### Which biaxial strain in its plane gives WMoO6 (single layer) the mean nearest-neighbour distance we want

Using PBE in SIESTA, we look for the biaxial strain in its plane at which WMoO6 (single layer) reaches a mean nearest-neighbour distance of 1.8011 Å, allowing 0.0020 Å either way. The available settings are -3, -1.5, 0, +1.5 and +3 %, and no others can be run.

The first result, at +1.5 %, is 1.8272 Å. We know that stretching a crystal usually moves its atoms apart. With the current value too high, that points toward -1.5 %, which comes out at 1.8078 Å.

A linear estimate from the last two runs gives about -2.5 %. The nearest setting we can use is -3 %, and it gives 1.8009 Å. That lands within the tolerance, so we are done after three runs.